The aim was to find the strain along [010] under uniaxial stress at which the mean nearest-neighbour distance of TaNbO5 (P2_1/m) reached 1.962 Å, within 0.002 Å. This was determined by calculations with PET-OMat-S in UPET 0.3.1. Runs were possible only at the following settings: -2.4, -1.2, 0, +1.2 and +2.4 %.

At 0 %, the initial calculation yielded 1.945 Å. The current value was too low, and because stretching a crystal usually moves its atoms apart, the search turned to the side this implied. At +2.4 % the result was 1.963 Å. As this was within the tolerance, the search stopped at that point.